The question is which pressure brings the lattice parameter a of LaCu2 (P6/mmm) to 4.266 Å, within 0.002 Å. Each run uses WC in GPAW. Only the settings 0, 1, 2 and 3 GPa are available for runs.

At 3 GPa, the result is 4.255 Å.

So far the result is too low, and pressure usually shortens the lattice parameters. The search therefore moves to 2 GPa: 4.265 Å. This is within tolerance of the target, 4.266 Å, and the search ends after two runs.